Here the share of O replaced by Si is varied until the gap between filled and empty levels of La2O3 (P-3m1) comes to 5.24 eV, allowing 0.30 eV either way. Each run is an HSE06 calculation in VASP 6.6.1. For the structures themselves, a relaxation with r2SCAN was done first, and these calculations start from it. Runs can be set up at 0, 5.56, 11.11 and 16.67 %, but not at any setting other than these.

A first run at 11.11 % comes out at 0.59 eV. Too low so far. To see which way the value moves, a second run at 16.67 % is needed, and it gives 0.00 eV. The result got further from the target, so I switched direction and tried 5.56 %, which gives 0.67 eV.

The last step went the right way but not far enough, so the next run is at 0 %, further on. It gives 5.32 eV. This result is close enough to 5.24 eV, and the search ends after four runs. Interpolated between the calculated points, the setting for exactly 5.24 eV is roughly 0.10 %.